The question is at which share of P replaced by As the density of Mg3P2 (Pn-3m) comes to 2.34 g/cm³, within 0.05 g/cm³. It is settled by PW91 calculations run in GPAW. Calculations are available at 0, 25, 50, 75 and 100 % and at no other settings.

First run at 50 % gives 2.60 g/cm³. The result lies above the target, so a second run at 100 % is needed to find the direction. It gives 3.09 g/cm³. By a straight line through the last two points, the target lies at about 23 %. The run at 25 %, the closest setting available, gives 2.34 g/cm³. Close enough to 2.34 g/cm³, and the search stops here.